## Finding a target band gap among crystals that contain silicon

Goal: which of 10 crystals that contain silicon has a band gap of 2.6 eV, within 0.2 eV? Band gap calculated one candidate at a time, with rSCAN in VASP. Note on geometry. Relaxed earlier with r2SCAN, a different method.

Mean atomic mass for all candidates, known beforehand:

| candidate | mean atomic mass (u) |
|---|---|
| Ti2Pt2SiGe (Pmn2_1) | 97.77 |
| Zr3VRuMoSi3 (Pm) | 67.32 |
| HfSi3O8 (P-4m2) | 32.56 |
| NiRu5Si3Ge3 (Imm2) | 72.18 |
| ZrHf2SiO8 (Pm) | 50.36 |
| TiSi3O8 (P-4m2) | 21.68 |
| Si2SnN4 (P2_1/m) | 32.99 |
| WSiGe (Cm) | 94.85 |
| Hf2SiSnO8 (Pm) | 52.65 |
| Co2RuSi6 (P-3m1) | 43.05 |

Among crystals that contain silicon, earlier results link a higher mean atomic mass to a smaller band gap in most cases. The choice follows this.

1. Began with Zr3VRuMoSi3, which gives 0.0 eV.
2. Too low a result points to a lower mean atomic mass, and Si2SnN4, at 32.99 u, is calculated next, yielding 2.7 eV.

That matches the target of 2.6 eV. This is the crystal we looked for.